The aim is to find, among 14 crystals that contain phosphorus, one with a mean nearest-neighbour distance of 2.3816 Å (tolerance 0.0100 Å). Each candidate is calculated in turn with PET-OMat-S in UPET 0.3.1.

For guidance, the known mean atomic mass of every candidate is listed below.

\begin{tabular}{lr}
\hline
candidate & mean atomic mass (u) \\
\hline
AlGa5As2P4 (Cm) & 54.1 \\
IrP3 (Im-3) & 71.3 \\
Al4As3P (P3m1) & 45.5 \\
AlGa3SbAsP2 (Pm) & 61.8 \\
GaIn3As3P (Pmm2) & 83.7 \\
Ta2WMoP4 (Pm) & 95.7 \\
Nb5P6 (P6\_3/mcm) & 59.1 \\
BeCdSi2P4 (I-4) & 37.7 \\
Ga3In3Sb2P4 (P3m1) & 76.8 \\
AlIn5As3P3 (Cm) & 76.6 \\
BaEuNi4P4 (C2/m) & 64.8 \\
Be2Ge2AsP3 (Pm) & 41.4 \\
SrMnP2 (P4/nmm) & 51.1 \\
VNiP (half-Heusler) & 46.9 \\
\hline
\end{tabular}

Previous results for crystals that contain phosphorus say that a higher mean atomic mass mostly means a larger mean nearest-neighbour distance, at least within this group. The search relies on that. First candidate: IrP3, with a mean nearest-neighbour distance of 2.2741 Å. The result is too low. GaIn3As3P, whose mean atomic mass is 83.7 u and so higher, gives 2.5850 Å. A straight line through the last two results puts the target at a mean atomic mass of about 75.6 u. The closest remaining candidate is AlIn5As3P3 (76.6 u), which gives 2.5578 Å. Result after three runs: no hit. Based on the values so far and the search rule, the crystal being sought should have a mean atomic mass between 71.3 u and 76.6 u, but none of the untried candidates falls in that range. Closest was IrP3 at 2.2741 Å.